### Determination of the biaxial strain in the (0001) plane at which Al4TeSe2S (P3m1) attains a specified strain normal to the plane

At what biaxial strain in the (0001) plane does the strain normal to the plane of Al4TeSe2S (P3m1) reach 0.383 %, within 0.090 %? Calculations with PBE+D3(BJ) in VASP are used to answer this. Only the settings -1.5, -0.75, +0.75 and +1.5 % may be used for the runs.

At +0.75 %, the starting point, the result is -0.432 %. The last value was too low, and a crystal that is stretched in a plane usually gets thinner across it. Accordingly, -1.5 % is tried next and yields 0.824 %.

A straight line through the last two runs reaches the target at about -0.71 %. The nearest available setting, -0.75 %, gives 0.418 %. This falls within the tolerance of the target, so the search ends.